# A search among films with (11-20) faces for a given electron affinity

The aim of this search is to find which of 10 films with (11-20) faces has an electron affinity of 4.243 eV, within 0.100 eV. The electron affinity is calculated for one candidate at a time with r2SCAN+D3(BJ) in the unnamed plane-wave code.

The band gap of each candidate is known from earlier calculations and is listed below.

\begin{tabular}{lrrr}
\hline
candidate & crystal structure & film & band gap (eV) \\
\hline
CdCN2(11-20) & R-3m & 5.3 Å & 2.54 \\
GaInS3(11-20) & R3c & 6.4 Å & 1.65 \\
ZnCdSeS(11-20) & R3m & 12.0 Å & 1.92 \\
ZnGeO3(11-20) & R-3 & 5.0 Å & 2.67 \\
GaHgSbTe(11-20) & R3m & 11.1 Å & 0.89 \\
Zn2BeTeSe2(11-20) & P3m1 & 8.0 Å & 2.60 \\
Y2ScAlO6(11-20) & P-6m2 & 5.3 Å & 3.46 \\
Ca2SF2(11-20) & P-3m1 & 9.7 Å & 3.57 \\
ScInCdO4(11-20) & R3m & 8.5 Å & 2.02 \\
ZnSiN2(11-20) & P3m1 & 4.6 Å & 1.46 \\
\hline
\end{tabular}

Among films with (11-20) faces, earlier results indicate that a larger band gap mostly goes with a smaller electron affinity. The selection of candidates is guided accordingly. The first candidate is Ca2SF2(11-20), whose electron affinity comes out as 1.201 eV. As the value is too low, the search moved to a smaller band gap, taking ZnSiN2(11-20) (1.46 eV). The outcome was 4.220 eV. This identifies the crystal sought, and no further candidates need to be examined.